At which biaxial strain in the (001) plane does the volume per atom of TiWSi4 (Amm2) come to 13.467 Å³, within 0.020 Å³? This is determined here by calculations with TPSS, carried out in VASP. Runs can be performed at -3.6, -2.4, -1.2 and 0 %, and at no settings in between.

A first calculation at -3.6 % returns 13.378 Å³. At this point the result is too low. It is known that stretching a crystal usually gives it more volume. This points the search toward -2.4 %, where the value is 13.473 Å³. The value is close enough to the target, and the search ends after two runs. By interpolation between the results, a value of exactly 13.467 Å³ corresponds to about -2.48 %.